The task is to find an elastic constant C12 of 66.25 GPa, within 7.00 GPa, among 11 crystals that contain hafnium. Candidates are calculated one at a time using PET-MAD-S 1.6 in UPET. The table lists the mean nearest-neighbour distance for each candidate, taken from earlier calculations.

<table>
<tr><th>candidate</th><th>structure</th><th>mean nearest-neighbour distance (Å)</th></tr>
<tr><td>Hf4RuN5</td><td>I4/mmm</td><td>2.19</td></tr>
<tr><td>Ba3Hf2Te7</td><td>I4/mmm</td><td>3.01</td></tr>
<tr><td>HfTiAsC</td><td>P3m1</td><td>2.33</td></tr>
<tr><td>BaHfGeCl</td><td>R3m</td><td>2.86</td></tr>
<tr><td>HfAl</td><td>P4/mmm</td><td>2.94</td></tr>
<tr><td>HfTaSiC</td><td>R3m</td><td>2.34</td></tr>
<tr><td>HfMoC2</td><td>P4/mmm</td><td>2.23</td></tr>
<tr><td>BaLu2Hf</td><td>P-6m2</td><td>3.27</td></tr>
<tr><td>Hf3Si3N8</td><td>R-3m</td><td>1.88</td></tr>
<tr><td>HfNbCN</td><td>P3m1</td><td>2.24</td></tr>
<tr><td>NaHfCuN2</td><td>P-4m2</td><td>2.21</td></tr>
</table>

Candidates are chosen using a trend seen in earlier results for crystals that contain hafnium. Those with a larger mean nearest-neighbour distance mostly show a lower elastic constant C12. We begin with Hf4RuN5, which gives 210.64 GPa. Since the value is above the target, we turn to HfAl, with a larger mean nearest-neighbour distance of 2.94 Å. It returns 64.77 GPa. The result is close enough to 66.25 GPa, and this crystal completes the search.